Finding the biaxial strain in the (100) plane that gives GaCuSeS (Cc) a target in-plane stress

For GaCuSeS (Cc), the biaxial strain in the (100) plane giving an in-plane stress of -1.63 GPa within 0.30 GPa is sought through AM05+U calculations in VASP. We considered exclusively the values -2.4, -1.2, +1.2 and +2.4 %.

The first run, at -2.4 %, gives -3.66 GPa. Because more stretching needs more tensile stress, a result that is too low points to -1.2 % as the next setting. This run gives -1.78 GPa. Agreement with the target of -1.63 GPa is within the tolerance, which concludes the search after two runs.